**Adjusting the lattice parameter a of CdSe (wurtzite) by varying the share of Cd replaced by Zn**

At which share of Cd replaced by Zn does the lattice parameter a of CdSe (wurtzite) reach 4.278 Å, within 0.002 Å? This is answered by calculations with Stillinger-Weber in LAMMPS 22 Jul 2025. We can perform runs at 0, 4.17, 6.25 and 12.5 %, but at no other settings.

The first run, at 12.5 %, gives 4.245 Å.

At the outer end of the range, the first run fell short of the target. This leaves one direction open, and the protocol continues with 4.17 %. The value obtained there is 4.267 Å.

The last two runs, joined by a straight line, point to roughly 0.0 %. The closest setting that can be used is 0 %, and it yields 4.278 Å.

This value satisfies the tolerance, so the protocol stops at this point.

The table below lists all runs described above, in the order in which they were carried out.

| share replaced (%) | a (Å) |
|---|---|
| 12.5 | 4.245 |
| 4.17 | 4.267 |
| 0 | 4.278 |